Search for the pressure that gives VMnSbAs (P3m1) a target net spin moment per atom

The question is at which pressure the net spin moment per atom of VMnSbAs (P3m1) reaches 0.885 μB, within 0.007 μB. Calculations with PBEsol in VASP answer it. No runs can be made at settings other than 0, 2, 4 and 6 GPa.

A first run at 6 GPa gives 0.750 μB. The first run used a setting at one end of the range. Its result was too low. Only settings on one side now remain. The next run uses 2 GPa. It gives 0.842 μB. A straight line through the last two runs reaches the target at about 0.1 GPa. The nearest available setting is 0 GPa. It gives 0.885 μB. This value is within the tolerance around the target of 0.885 μB. The search is complete after three runs.